The question is which pressure brings the Poisson's ratio of Ge (diamond) to 0.2404, within 0.0040. Calculations with PBEsol in Quantum ESPRESSO answer it. Runs are possible only at 0, 1, 2 and 4 GPa.

First setting: 4 GPa. Result: 0.2505.

The first setting lay at the edge of the range. The resulting value was too high. The search could only continue in one direction. It continued with 2 GPa. The value there is 0.2329. The results for 2 GPa and 4 GPa straddle 0.2404. These settings are neighbours. Neither result is close enough. 2 GPa gives the nearest value, 0.2329. A straight line between the two results meets the target near 2.9 GPa.